# Screening crystals that contain aluminium for a chosen Young's modulus

Among 15 crystals that contain aluminium, we seek one whose Young's modulus is 140.9 GPa, to within 4.0 GPa. Each candidate is calculated in turn with PET-OMat-S, using UPET. Earlier work has established the formation energy of all candidates. The values are as follows.

```
candidate,formation energy (eV/atom)
Al4GaP5 (I-4),-0.586
Al2In3As2P3 (Cm),-0.355
TaAl10Cu (R-3),-0.066
Zn2Al3Ni5 (P4/mmm),-0.494
ScAlN2 (P3m1),-1.488
Al6CoNi2 (P-31m),-0.274
AlGaIn6N8 (P3m1),-0.200
AlGaInAs3 (Imm2),-0.333
Al2In6SbN7 (Cm),-0.071
Al3AsP2 (P-4m2),-0.574
Sc3AlC (Pm-3m),-0.616
Al3GaIn2P6 (P3m1),-0.431
Al4Ni3Pt (R3),-0.740
AlGa3SbAs2P (Cm),-0.299
Al3GaSb2As2 (Fmm2),-0.264
```

Earlier results for crystals that contain aluminium show that those with a higher formation energy mostly have a lower Young's modulus. This guides the choice of the next candidate.

For TaAl10Cu, the first candidate, the Young's modulus is found to be 86.2 GPa.

The value lies below the target, which points to a crystal with a lower formation energy. For Zn2Al3Ni5, with −0.494 eV/atom, the result is 138.3 GPa.

The result matches the target of 140.9 GPa within the tolerance, so this is the crystal we were looking for.